Which of 9 crystals of space group C2/m has a volume per atom of 8.92 Å³, within 0.50 Å³? This is found by calculations with rev-vdW-DF2 in VASP, one candidate at a time.

Known values of mean atomic mass are given for all candidates in the following table.

| candidate | mean atomic mass (u) |
|---|---|
| FeNiBr4 | 72 |
| AlSe | 53 |
| TaPt2Se6 | 116 |
| MnBiO3 | 62 |
| Ge2OF2 | 40 |
| Bi6Te7Se2 | 154 |
| ZnCl2 | 45 |
| Sb2AsSe2 | 95 |
| MnH2O2 | 18 |

It has been found for crystals of space group C2/m that, where the mean atomic mass is higher, the volume per atom is mostly larger as well. This guides the search.

A first calculation is made for Bi6Te7Se2. It gives 33.66 Å³. This is too high. So a crystal with a lower mean atomic mass is taken next: MnH2O2, with 18 u. It gives 8.78 Å³. This is the crystal that was looked for, and the search ends.